I looked for the pressure that brings the maximum zone-centre phonon frequency without LO shift of Al2GaN3 (P4/nmm) to 861.18 cm⁻¹, within 3.00 cm⁻¹, using r2SCAN in VASP and trying one setting after another. I should add that I can only run the calculations at 0, 5, 10 and 20 GPa and at nothing in between.

The first setting was 0 GPa, with a result of 830.32 cm⁻¹. Since the starting run sat at the extreme end of the range and its result was already too low, the search could only move the other way. I tried 5 GPa next and got 846.10 cm⁻¹. Drawing a straight line through the last two results puts the target at roughly 9.8 GPa. The closest setting I could use was 10 GPa, and there the result was 860.66 cm⁻¹. Since this lies within the tolerance, the search was complete after three runs.